## Control of the strain normal to the plane of GeTe (R3m) through the biaxial strain in the (0001) plane

The aim was a strain normal to the plane of -0.83 % for GeTe (R3m), within 0.20 %, by varying the biaxial strain in the (0001) plane. Calculations used r2SCAN in VASP 6.6.1. Only -1.6, -0.8, +0.8 and +1.6 % are available as settings for the runs.

The run at -0.8 % gives 0.98 %. The current result is too high. Because a crystal that is stretched in a plane usually gets thinner across it, the search moved to +1.6 %, which gave -1.61 %.

A straight line through the last two runs reaches the target at about +0.88 %. The nearest available setting is +0.8 %, which gives -0.82 %. This meets the target within the tolerance. The search required three runs.

The table below lists all runs in the order in which they were made.

| strain (%) | normal strain (%) |
|---|---|
| -0.8 | 0.98 |
| 1.6 | -1.61 |
| 0.8 | -0.82 |